The question here is which biaxial strain in the (10-10) plane gives AlN (wurtzite) a density of 3.238 g/cm³, within 0.005 g/cm³. It is answered by a series of PBE calculations in VASP 6.6.1. Calculations are available only at the settings -2.4, -1.6, -0.8 and 0 %.

The search begins at 0 %, where the result is 3.201 g/cm³.

The value so far is too low. Since stretching a crystal usually lowers its density, the next run used -0.8 %, which gave 3.237 g/cm³. This is close enough to the target of 3.238 g/cm³, and the search stops.